We search 8 films that contain lithium for an ionisation energy of 5.54 eV, within 0.10 eV. The calculations use PBEsol in Quantum ESPRESSO. One candidate is done at a time. We start from known values. Earlier calculations give the following band gap for the candidates:

| candidate | crystal structure | film | band gap (eV) |
|---|---|---|---|
| Li2MnO2F(010) | Cc | 13.1 Å | 0.27 |
| Sr2LiReO6(100) | I4/m | 5.5 Å | 1.17 |
| LiSnSb(100) | Cmc2_1 | 8.5 Å | 0.39 |
| CaLi2GeO4(100) | I-42m | 12.8 Å | 3.57 |
| Li2CdGe2Sn(11-20) | R3m | 4.5 Å | 0.18 |
| LiLa2TaO6(010) | P2_1/c | 8.6 Å | 3.43 |
| Li4NF(001) | I4_1/a | 4.9 Å | 0.83 |
| CaLi2SiO4(100) | I-42m | 10.1 Å | 3.94 |

Earlier data on films that contain lithium help here. Those with a larger band gap tend to have a higher ionisation energy. So the band gap points to the next candidate.

Li2MnO2F(010) is calculated first. It gives 4.03 eV. The value falls short. The choice moves to a larger band gap: Sr2LiReO6(100), at 1.17 eV. It gives 5.11 eV. The last result is too low. So a crystal with a larger band gap is next: LiLa2TaO6(010), with 3.43 eV. It gives 5.49 eV. This crystal matches the target 5.54 eV. The search stops after three runs.